This section follows a search for the share of S replaced by Te that brings the lattice parameter c of SiS2 (Ibam) to 5.891 Å, with a tolerance of 0.040 Å, based on rVV10 runs in the unnamed code. Runs are available at 0, 25, 50, 75 and 100 % and at no other settings, which means the setting in question can only be one of these.

The first run, at 25 %, gives 5.775 Å. This is too low, and since one run alone does not show which way to go, a second run is made at 50 %, giving 5.959 Å. The settings 25 % and 50 % sit next to each other and their results enclose 5.891 Å, but both fall outside the tolerance. Of the two, 50 % comes closest, at 5.959 Å. A straight line drawn between the results meets the target at roughly 41 %.